To find the pressure that brings the lattice parameter c of MnNi (Amm2) to 4.27 Å (within 0.01 Å), I ran a series of SevenNet-l3i5 calculations in SevenNet 0.13.0. The only settings I can do runs at are 0, 5, 10 and 15 GPa.

My first run was at 5 GPa, which gives 4.23 Å.

The result so far is too low, and pressure usually shortens the lattice parameters. That points to 0 GPa, and the run there gave 4.27 Å.

That falls inside the tolerance, and the search took two runs in total.